Screening crystals of space group P-6m2 for a given maximum atomic spin moment

The aim is to find, among 8 crystals of space group P-6m2, one with a maximum atomic spin moment of 0.7 μB, to within 0.1 μB. Candidates are calculated one after another with PBE, using CP2K.

The mean nearest-neighbour distance of each candidate is known from earlier calculations:

| candidate | mean nearest-neighbour distance (Å) |
|---|---|
| Mn4Sb3As | 2.712 |
| LaNi4Cu | 2.550 |
| Mn2CdTe3 | 2.942 |
| Mn4SbAs3 | 2.606 |
| NbVC2 | 2.139 |
| Mn2TeS | 2.669 |
| TiPbN2 | 2.248 |
| BaV2PbSe6 | 2.717 |

To choose among the candidates, we use what earlier results show for crystals of space group P-6m2: a larger mean nearest-neighbour distance mostly comes with a larger maximum atomic spin moment. Candidate 1 is Mn4Sb3As. The calculation gives 3.8 μB. Above the target. Next is TiPbN2, with a mean nearest-neighbour distance of 2.248 Å, which is smaller. The calculation gives 1.2 μB. Through the last two results a straight line suggests a mean nearest-neighbour distance near 2.159 Å. NbVC2, at 2.139 Å, is the nearest of the remaining candidates and gives 0.7 μB. This crystal is the one that was looked for, so the search stops here.